At which biaxial strain in its plane does the minimum direct gap of ZnPbTe2 (single layer) come to 1.372 eV, within a tolerance of 0.007 eV? To answer this, a series of AM05 calculations was run in SIESTA 5.4.2. Calculations are available only at -0.5, 0, +0.5 and +1 %, so the answer can be given only in terms of these settings.

Starting at −0.5 %, the first run returns 1.516 eV. The opening run used a setting at the limit of the range, and its value turned out to be too high. This left only one side of the range open, so the search moved on to 0 %, where the value was 1.502 eV.

The direction was right but the step was too small, so the search moves on to +0.5 %, where the result is 1.448 eV. Drawing a straight line through the two most recent runs places the target at roughly +1.20 %, so the next run is made at the nearest available setting, +1 %, and gives 1.367 eV. No further calculation is required, as this result already lies within the tolerance.